Among 10 crystals that contain tantalum, we want one whose maximum zone-centre phonon frequency without LO shift is 1193.58 cm⁻¹, within 30.00 cm⁻¹. The maximum zone-centre phonon frequency without LO shift is calculated for each candidate in turn, with PBEsol in Quantum ESPRESSO.

For each candidate, the mean nearest-neighbour distance from earlier calculations is listed below.

```
candidate	mean nearest-neighbour distance (Å)
TaNbP2 (Imm2)	2.5147
CaTa2O6 (P4_2/mnm)	2.0170
TaNbW2 (P4/mmm)	2.7754
LiTaO2 (P6_3/mmc)	2.1079
TaO (Pm-3m)	2.0958
TaRuWMo (F-43m)	2.7143
TaMo3 (Cmmm)	2.7040
BaTaSe2 (P-6m2)	2.7431
LiTa2HO6 (R3)	1.7962
TiTaCu2 (Heusler)	2.6444
```

Among crystals that contain tantalum, those with a larger mean nearest-neighbour distance mostly have a lower maximum zone-centre phonon frequency without LO shift, judging by earlier results. That shapes which candidate we try. First up is TaMo3, with a maximum zone-centre phonon frequency without LO shift of 258.77 cm⁻¹. We fell short, so the next pick has a smaller mean nearest-neighbour distance. That is LiTa2HO6, with 1.7962 Å, giving 1172.66 cm⁻¹. So this is the one, and the search ends here.